## Finding the wanted elastic constant C13 among crystals of three elements

The task is to find, among 11 crystals of three elements, a crystal with an elastic constant C13 of 56.73 GPa, to within 6.00 GPa. Each candidate is calculated separately with PET-OMat-S in UPET. The following table gives the volume per atom of the candidates, taken from earlier calculations.

```
candidate	volume per atom (Å³)
B6Sb5As (P3m1)	17.64
Si2SnC3 (P3m1)	12.39
TaRh6W (P4/mmm)	14.56
CoPdB2 (I-4m2)	9.22
NbAlCo2 (P4/mmm)	12.92
VHI (P6_3/mmc)	23.39
NbWSi2 (R-3m)	16.48
Ag3Au3Sn2 (R-3m)	19.89
Ti2VN3 (I4/mmm)	9.36
TaSi6C7 (R3m)	11.02
Pb2TeSe (R-3m)	32.62
```

For crystals of three elements, earlier results link a larger volume per atom to a lower elastic constant C13 in most cases. The choice of candidates follows this rule.

1. For TaSi6C7, the first candidate, the calculation gives 77.63 GPa.
2. Since the value is above the target, the next choice is NbAlCo2, whose volume per atom is larger at 12.92 Å³. The result is 142.46 GPa.
3. NbAlCo2 went the wrong way relative to the target. The volume per atom does not tell the whole story, so the search continues. We need a lower value and therefore a larger volume per atom. The next candidate, VHI (23.39 Å³), yields 2.69 GPa.
4. Drawing a straight line through the last two results gives a volume per atom of about 19.34 Å³ for the target. Next, then, is Ag3Au3Sn2 (19.89 Å³), with 57.94 GPa.

This crystal is the one that was looked for, and the search ends.